Goal: an in-plane stress of 10.3 GPa for SiGe5N8 (R-3m), within 1.0 GPa, by adjusting the biaxial strain in the (10-10) plane. Calculations: PBEsol, VASP 6.6.1. Runs are possible at -2, -1, +1 and +2 % and at no other settings.

First run: -2 %, result -12.2 GPa. The result so far is too low. Since more stretching needs more tensile stress, I moved to -1 %, which gives -5.9 GPa. From a linear estimate over the last two runs, the target should be near +1.6 %. The nearest setting I can use is +2 %: 10.4 GPa. This lies within the tolerance, which ends the search after three runs.